The task is to set the pressure so that the maximum zone-centre phonon frequency without LO shift of SiGe (P3m1) is 422.89 cm⁻¹, give or take 1.00 cm⁻¹. We use LDA calculations in CP2K. The runs are limited to 0, 1.5, 3, 4.5 and 6 GPa.

We begin with a run at 0 GPa. It gives 416.14 cm⁻¹. The search started at one end of the range, and the result was too low. That leaves only the settings on one side. I chose 3 GPa for the next run. The result was 429.54 cm⁻¹. A straight line through the last two runs reaches the target at about 1.5 GPa. The nearest setting we can use is 1.5 GPa. It gives 423.02 cm⁻¹. This is within the tolerance, and the search is finished.